This search covers 14 crystals that contain hafnium. The goal is a formation energy of -1.0966 eV/atom, within 0.1000 eV/atom. Candidates are calculated one at a time with r2SCAN in GPAW.

The table below lists the candidates with their known mean atomic mass.

| candidate | mean atomic mass (u) |
|---|---|
| ZrHf3Si8 (Amm2) | 70.9 |
| ZrHf3Sn4S16 (P2/m) | 67.3 |
| HfSiO4 (P321) | 45.1 |
| ZrHfTi2Nb2N6 (C2) | 52.9 |
| HfCo2 (cubic Laves) | 98.8 |
| HfSi2GeO8 (Pmmm) | 36.3 |
| HfNiPt2Si4 (Pm) | 92.5 |
| ZrHfTi2Si6Ge2 (C2) | 56.6 |
| HfTi2V2Si3 (Pmmm) | 57.5 |
| HfPtP2Cl2 (P2/m) | 84.4 |
| HfSnO4 (P-42_1m) | 60.2 |
| HfSnO4 (I4_1/amd) | 60.2 |
| HfGeSO2 (P4/mmm) | 63.0 |
| Hf2SiC (Pmmn) | 99.3 |

Earlier data on crystals that contain hafnium help here. In these, the formation energy is mostly higher where the mean atomic mass is higher. This tells us which candidate to try.

HfSnO4 (I4_1/amd) is calculated first. Its formation energy is -2.5704 eV/atom.

This is too low. So we pick a crystal with a higher mean atomic mass: HfPtP2Cl2, with 84.4 u. It gives -0.5934 eV/atom.

A straight line through the last two results puts the target at a mean atomic mass of about 78.2 u. Of the remaining candidates, ZrHf3Si8 comes nearest, with 70.9 u. It gives -0.5873 eV/atom.

With ZrHf3Si8, the result moved in the wrong direction. The rule of thumb failed here. Other factors besides the mean atomic mass must matter. The search goes on. We are above the target. Next is HfGeSO2, with a lower mean atomic mass of 63.0 u. Its result is -1.7960 eV/atom.

A linear estimate from the last two results points to a mean atomic mass near 67.6 u. The closest remaining candidate is ZrHf3Sn4S16 (67.3 u). The result is -1.1172 eV/atom.

The value agrees with -1.0966 eV/atom within the tolerance. So this crystal is the one we wanted.